The volume per atom of HgS (zinc blende) depends on the share of S replaced by Se. The aim is a value of 27.39 Å³, within 0.20 Å³. The runs use Stillinger-Weber in LAMMPS. Calculations are available only at 0, 25, 50, 75 and 100 %.

The search starts at 0 %. The result is 25.13 Å³. A value that is too low came from the first run. That run used a setting at the end of the range. The remaining candidates all lie on one side. 25 % comes next. The result is 25.84 Å³. A straight line through the last two runs reaches the target at about 80 %. The nearest available setting is 75 %. It gives 27.35 Å³. This is within the tolerance. The search ends here.